We have 13 crystals of three elements and want one with a longitudinal speed of sound of 6.75 km/s, within 0.10 km/s. The longitudinal speed of sound is calculated for one candidate at a time, with PBEsol using the unnamed plane-wave code. Each candidate's mean nearest-neighbour distance has been calculated before, and the values are summarised below.

| candidate | mean nearest-neighbour distance (Å) |
|---|---|
| NaInS2 (R-3m) | 2.694 |
| CuAgPt (half-Heusler) | 2.508 |
| Lu4SO5 (C2) | 2.192 |
| ZrGe2O6 (P-31m) | 1.921 |
| Al5Co4Ru (P4/mmm) | 2.465 |
| HfNbC2 (P-3m1) | 2.295 |
| Lu3NbO7 (Pnma) | 2.061 |
| ZrTaGe2 (R-3m) | 2.629 |
| SrPbO2 (P-3m1) | 2.548 |
| Ta2AlC (R3m) | 2.331 |
| Lu2Sn2O7 (Fd-3m) | 2.099 |
| Mg6TeSe5 (C2/m) | 2.699 |
| SnSF2 (P4/mmm) | 2.173 |

For crystals of three elements, a larger mean nearest-neighbour distance has mostly gone together with a lower longitudinal speed of sound in earlier results. We use this to decide which candidate to try. The first candidate is Mg6TeSe5, with a longitudinal speed of sound of 5.16 km/s. That is too low, so the next candidate should have a smaller mean nearest-neighbour distance: HfNbC2, at 2.295 Å. It gives 6.79 km/s. That is close enough to 6.75 km/s, and the search ends with this crystal.